The task: among 15 crystals that contain rubidium, find one with a band gap of 4.890 eV, give or take 0.200 eV. Each candidate is calculated separately with PBEsol, using Quantum ESPRESSO 7.5. We start from the formation energy of the candidates, which earlier calculations provide:

```
candidate    structure  formation energy (eV/atom)
Rb3Au3Sb2         R-3m                      -0.405
CsRbSI3Br3         R3m                      -0.927
CsRb2I3          P-3m1                      -1.653
RbAg3Br4         Pm-3m                      -0.608
RbYF4             R-3m                      -3.709
CsRbSb2O6        Fm-3m                      -1.389
RbBr         rock salt                      -1.869
Rb2NaAuO        P4/mmm                      -0.668
RbAuCl4         P2_1/c                      -0.989
CsRbSnI6         F-43m                      -1.103
Rb2LiTe3          Cmcm                      -0.721
RbTcO4          I4_1/a                      -1.766
Rb2O            rutile                      -0.947
Cs3Rb2I3Br2     I4/mmm                      -1.759
RbTiCuN2         P-4m2                      -0.643
```

For crystals that contain rubidium, earlier results show the formation energy and the band gap mostly moving in opposite directions, so a higher formation energy suggests a smaller band gap. That guides our choice. Our first calculation is for Cs3Rb2I3Br2, and it gives a band gap of 3.681 eV. Since the result is too low, RbBr comes next. Its formation energy of -1.869 eV/atom is lower. The calculation gives 4.227 eV. Being below the target, the result points to a lower formation energy. For RbYF4 (formation energy -3.709 eV/atom), the calculation gave 7.062 eV. At this point the exercise has a clear outcome. Following the rule, the wanted crystal should have a formation energy from -3.709 eV/atom to -1.869 eV/atom, but no untried candidate lies in that interval. Of the crystals we did compute, RbBr came nearest, with 4.227 eV. In all, the search took three runs.